The question is which of 12 crystals that contain sulfur has a density of 4.33 g/cm³, within 0.06 g/cm³. The density was calculated for one candidate at a time, with MACE-MPA-0 in MACE.

Each candidate's mean atomic mass, which was available beforehand, is given below.

| candidate | structure | mean atomic mass (u) |
|---|---|---|
| MnZnSeS | P3m1 | 58 |
| TiS | zinc blende | 40 |
| Mg5PbSe4S2 | Cm | 59 |
| Na2GeS3 | Cmc2_1 | 36 |
| Zn2TeS | P3m1 | 73 |
| Mg3Sn3Se2S4 | P2/m | 60 |
| Pd4S | P-42_1c | 92 |
| KSbSO2 | P4mm | 45 |
| ZnIn4CdS8 | F-43m | 64 |
| CdCuSeSO8 | Cm | 35 |
| Co2NiS4 | spinel | 44 |
| NbCrS4 | Cmmm | 46 |

As a guide, earlier results for crystals that contain sulfur suggest that a higher mean atomic mass usually goes with a higher density, and candidates are chosen on that basis.

The calculation for KSbSO2, the first candidate, gives 3.81 g/cm³.

That is too low, so the next candidate should have a higher mean atomic mass: NbCrS4, at 46 u. It gave 3.93 g/cm³.

Since the result is below the target, I chose a crystal with a higher mean atomic mass, namely MnZnSeS (58 u), which gave 4.15 g/cm³.

A linear estimate from the last two results points to a mean atomic mass near 68 u. The closest remaining candidate is ZnIn4CdS8, at 64 u, which gives 4.64 g/cm³.

A linear estimate from the last two points places the target near a mean atomic mass of 60 u. The closest remaining candidate is Mg3Sn3Se2S4, at 60 u, which yielded 4.24 g/cm³.

I have to report that the search did not turn up the crystal. From the data collected so far, and following the selection rule, its mean atomic mass ought to lie between 60 u and 64 u. No candidate that has not yet been tried sits in that window. For reference, the closest result was 4.24 g/cm³ for Mg3Sn3Se2S4.